Searching crystals that contain tungsten for a wanted density of states near the Fermi level

Here we have 13 crystals that contain tungsten, and we want the one whose density of states near the Fermi level is 0.588 states/eV per atom, give or take 0.020 states/eV per atom. The density of states near the Fermi level of each candidate gets calculated with PBEsol in FLEUR, one after the other. Just so it's clear where the structures come from, they had been relaxed with r2SCAN beforehand, not with the method used for these values. For every candidate, we already know the mean atomic mass, listed here:

| candidate | structure | mean atomic mass (u) |
|---|---|---|
| Zr2HfWSi4 | Pm | 82.14 |
| TaW | Fd-3m | 182.39 |
| TiNbWC3 | P3m1 | 60.11 |
| AlW | Cmmm | 105.41 |
| W2Mo3 | I4/mmm | 131.11 |
| HfTiWSi6 | P2 | 64.30 |
| Ta2NbRu4W | P4mm | 130.37 |
| TaWMo2As4 | Pmm2 | 107.05 |
| AlIrWMo | Pmmm | 124.75 |
| TiWGe2 | Pmm2 | 94.24 |
| TaW3 | Ama2 | 183.12 |
| NbW2CN2 | Amm2 | 83.44 |
| V3W5 | Im-3m | 134.00 |

Going by earlier results for crystals that contain tungsten, those whose mean atomic mass is higher mostly have a density of states near the Fermi level that is higher. That steers the next pick.

First up is NbW2CN2, at 0.322 states/eV per atom.

The result lies below the target. The next candidate therefore has a higher mean atomic mass, namely V3W5 at 134.00 u, and gives 0.547 states/eV per atom.

Below the target. Next is TaW, whose mean atomic mass is higher at 182.39 u, giving 0.719 states/eV per atom.

Between 134.00 u and 182.39 u: that's the mean atomic mass the wanted crystal should have, judging by the results and the rule we followed. Unfortunately, none of the untried candidates has a mean atomic mass in that interval, so there's nothing left to pick. Of the three runs we made, the one that got nearest was for V3W5, at 0.547 states/eV per atom.